Search over pressure for a target lattice parameter a in ScInN2 (R3m)

Calculations with vdW-DF-cx in SIESTA determine at which pressure the lattice parameter a of ScInN2 (R3m) comes to 3.509 Å within 0.004 Å. The available settings are limited to 0, 2.5, 5 and 10 GPa.

The search begins at 2.5 GPa, which gives 3.492 Å.

So far the result is too low. From physics, pressure usually shortens the lattice parameters. This points to 0 GPa, and the run gives 3.511 Å.

The search therefore ends after two runs, since the result falls within the tolerance.

We interpolate between the calculated points and find that exactly 3.509 Å lies near 0.26 GPa.